This search goes through 11 crystals that contain niobium to find a Young's modulus of 185 GPa, within 9 GPa. We calculate the Young's modulus with PET-OMAD-S in UPET for one crystal at a time. The following table collects the formation energy of the candidates, as earlier calculations give it.

| candidate | structure | formation energy (eV/atom) |
|---|---|---|
| Ta3Nb3Ge2 | R32 | -0.28 |
| NbW3Si8 | P2/m | -0.48 |
| TaNb5As6 | P-6m2 | -0.72 |
| Ta10NbV | C2/m | 0.02 |
| TaNbBiAs | Imm2 | -0.12 |
| NbAs | I4_1md | -0.74 |
| TiTa2Nb2N5 | I4/mmm | -1.33 |
| Zr4NbN5 | R-3m | -1.81 |
| TiNb2N3 | P-6m2 | -1.46 |
| Nb2Mo | I4/mmm | -0.10 |
| TiNbAl6 | Cmmm | -0.41 |

Among crystals that contain niobium, a higher formation energy mostly goes with a lower Young's modulus, as earlier results show. The search uses this to choose its candidates.

A first calculation for TaNb5As6 yields 223 GPa.

Since the value is too high, we choose NbW3Si8, with a higher formation energy of -0.48 eV/atom. The calculation gives 368 GPa.

Here the rule of thumb fails: NbW3Si8 moves away from the target, which shows that the formation energy is only part of the picture. A higher formation energy should bring the value down, so we try Ta10NbV (0.02 eV/atom) and find 77 GPa.

A straight line through the last two results puts the target at a formation energy of about -0.17 eV/atom. Among the crystals left, TaNbBiAs comes nearest with -0.12 eV/atom, and it gives 166 GPa.

Since the value is too low, we choose Ta3Nb3Ge2, with a lower formation energy of -0.28 eV/atom. The calculation gives 187 GPa.

So the search ends here, with the crystal it looks for.